Our aim was to find a candidate among 15 crystals of space group Cm with a minimum direct gap within 0.10 eV of 3.33 eV. The calculations were done one crystal at a time in VASP with SCAN. Before these calculations, the crystal structures had been relaxed with PBEsol. We already have the mean atomic mass for all candidates. It is given in the following table.

```
candidate    mean atomic mass (u)
Ta2NbVO10                      48
CdSnO3                         56
Ga3AlN4                        37
Al4AsP3                        34
YScInN3                        48
ScAlO3                         24
Sc2Al3GaN6                     27
Cd4HgS5                        81
Ge3TeSeS                       76
InB2AsN2                       40
Al3InCd2O8                     39
Ga3InO6                        42
Al2GaIn2As5                    73
Al6PN5                         22
Y3ScSi6N8O6                    29
```

Among crystals of space group Cm, earlier results show that a smaller minimum direct gap is mostly found where the mean atomic mass is higher. This guided our choice.

We started with InB2AsN2, which gives 0.69 eV. This is too low, so next we tried a crystal with a lower mean atomic mass: ScAlO3, whose mean atomic mass is 24 u. It gives 4.86 eV. Drawing a straight line through the two latest results, we expect the target near a mean atomic mass of 30 u. The closest remaining candidate is Y3ScSi6N8O6 at 29 u, which gives 3.38 eV. Since this is within the tolerance of the target, we can stop here.